Which strain along [0001] under uniaxial stress brings the minimum direct gap of InAlN2 (R-3m) to 2.291 eV? We accept results within 0.006 eV. Each run is done with VASP 6.6.1 at the LDA level. The list of possible settings is fixed: 0, +0.75, +1.5 and +2.25 %. Runs at other settings are not possible.

We start at 0 %. The result is 2.338 eV. Run one sat at the edge of the available settings. The value it gave was too high. So the search can only move one way from here. Next up is +0.75 %, which gives 2.320 eV. The last two runs suggest, by a straight line, a setting of about +1.96 %. The closest we can use is +2.25 %. It gives 2.225 eV. Drawing a straight line through the last two results gives about +1.21 %. The next run is at +1.5 %, the nearest option. The result is 2.293 eV. That is within the tolerance of the target. The search ends here.